Goal: find the strain along [001] under uniaxial stress that brings the band gap of Ge2N2O (Cmc2_1) to 4.05 eV within 0.01 eV, using HSE06@PBE calculations in GPAW. The crystal structures were relaxed beforehand with PBE. I can run the calculation at -1.2, 0, +1.2 and +2.4 % and at no other setting.

The first run, at 0 %, gives 4.00 eV.

The value is below the target. With only one point I cannot tell which way to move, so I ran a second calculation at -1.2 %, which gives 4.05 eV.

This value is acceptable, and I stopped the search.